The task is to find, among 15 crystals that contain yttrium, one whose effective electron mass is 1.785 mₑ, within 0.060 mₑ. Candidates are calculated one after another with MS2 in VASP.

We start from the band gap of each candidate, known from earlier calculations:

| candidate | structure | band gap (eV) |
|---|---|---|
| Y2O3 | R-3c | 4.74 |
| YScSi2O7 | C2 | 5.20 |
| LaYO3 | R-3c | 4.73 |
| YAlO3 | cubic perovskite | 3.19 |
| Cs2Y2S3O | Pm | 2.33 |
| CsYS2 | R-3m | 2.53 |
| YVO4 | I4_1/amd | 3.13 |
| YAlO3 | P3m1 | 3.18 |
| Y2Tl2S3O | Pm | 1.49 |
| LaYMgO4 | I4mm | 3.01 |
| Y2ScAl2N5 | R3m | 2.37 |
| Lu2YSc3O9 | P3m1 | 3.76 |
| Y2VAsO8 | I-4m2 | 3.63 |
| YScInN3 | Imm2 | 1.44 |
| Y2ScInN4 | I-4m2 | 0.98 |

The choice is guided by earlier results for crystals that contain yttrium, where a larger band gap mostly went along with a larger effective electron mass.

1. Candidate one: Y2ScAl2N5. Result: 0.299 mₑ.
2. Because the result is too low, YScSi2O7 is calculated next. Its band gap of 5.20 eV is larger, and it yields 1.773 mₑ.

This crystal meets the target, and the search ends after two runs.